Among 14 crystals that contain magnesium, a crystal with an effective electron mass of 0.091 mₑ within 0.010 mₑ is sought. The effective electron mass is calculated for one candidate at a time, with PBEsol+D3(BJ) in SIESTA. Earlier calculations give the band gap of every candidate, as listed in the following table.

```
candidate,band gap (eV)
Mg6Cd2SeS7 (Cm),2.4
MgCdH4O4 (C2/m),2.4
Ba2MgO3 (P-3m1),2.0
KMgSb (P4/nmm),1.4
MgGeO3 (C2/c),2.4
MgHgSe2 (P-4m2),0.8
KMgAs (P4/nmm),1.5
Mg2BrCl3 (P-6m2),2.7
MgZnSe2 (P3m1),1.8
Mg3Zn3Te5S (P3m1),1.4
Mg3BeHg3Te7 (R3m),0.6
Na2MgSeS (I2_12_12_1),2.6
Mg2HgTe2Se (I-4m2),1.0
Mg5SeS4 (I-4m2),3.0
```

The choice is guided by earlier results for crystals that contain magnesium, in which a larger band gap mostly came with a larger effective electron mass.

The first candidate is KMgAs, with a calculated effective electron mass of 0.153 mₑ. As the last value lies above the target, Mg2HgTe2Se, with a smaller band gap of 1.0 eV, follows. It yields 0.101 mₑ. This crystal is therefore the one sought, and the search ends after two runs.